## Finding the biaxial strain in its plane at which GaS (single layer) reaches a target maximum zone-centre phonon frequency without LO shift

Target: a maximum zone-centre phonon frequency without LO shift of 340.82 cm⁻¹ for GaS (single layer), within 1.00 cm⁻¹. Setting to vary: biaxial strain in its plane. Each value is calculated with PBE in Quantum ESPRESSO. The setting is limited to a fixed set. It can take -1.2, 0, +1.2 and +2.4 %, and nothing in between.

The search begins at 0 %, where the value is 346.20 cm⁻¹. Too high. With one point the direction is unclear. A second run at +2.4 % gives 332.11 cm⁻¹. The linear estimate from the last two runs is about +0.9 %. We take +1.2 %, the closest available setting. The result is 340.33 cm⁻¹. So +1.2 % is the answer. It gives 340.33 cm⁻¹, which meets the target of 340.82 cm⁻¹.